The question was at which biaxial strain in the (0001) plane the volume per atom of Al5Sb4As (R3m) would reach 27.99 Å³, within 0.09 Å³, and we answered it with PET-OMat-S calculations in UPET 0.3.1. Only the settings -2, -1, 0, +1 and +2 % are admissible for the calculations.

At +2 %, the starting point, the calculation gave 29.72 Å³. At this point the value was too high. We knew that stretching a crystal usually gives it more volume, so we moved to 0 %, which gave 28.86 Å³. We drew a straight line through the last two points, which hit the target near -2.0 %. We ran at -2 %, the closest setting we had, and got 28.00 Å³. This was close enough to 27.99 Å³, so no further runs were needed.